**Control of minimum direct gap in ZnO (zinc blende) by pressure**

For ZnO (zinc blende), the pressure is varied until the calculated minimum direct gap equals 0.750 eV within 0.004 eV. All runs use PBE in GPAW 26.7.0. The crystal structures used here had previously been relaxed with PBEsol. Calculations are available only at the following settings: 0, 3, 6, 9 and 12 GPa.

The search begins at 3 GPa, which gives 0.717 eV.

Since the result falls short of the target and the direction is not yet known, a further run is made at 6 GPa, giving 0.740 eV.

The direction was correct but the step too short. Continuing to 9 GPa gives 0.762 eV.

No setting is found. The target of 0.750 eV falls between the results of 6 GPa and 9 GPa, which are adjacent settings, and neither is within the tolerance. The result for 6 GPa, 0.740 eV, is the closer of the two. Linear interpolation gives about 7.4 GPa as the setting that would meet the target.